For ZrWO5 (I4mm), the volume per atom should come to 19.238 Å³, within 0.050 Å³, and the task is to find the pressure that does this. Calculations are made with PET-OMAD-S in UPET. The calculations can be set up at 0, 1.5, 3, 4.5 and 6 GPa, and at no other settings.

Starting at 0 GPa, the calculation gives 19.468 Å³. The value so far is too high. Since pressure lowers the volume per atom, the next run moves to 1.5 GPa, which gives 19.234 Å³. The target of 19.238 Å³ is now met within the tolerance, so the search ends after two runs.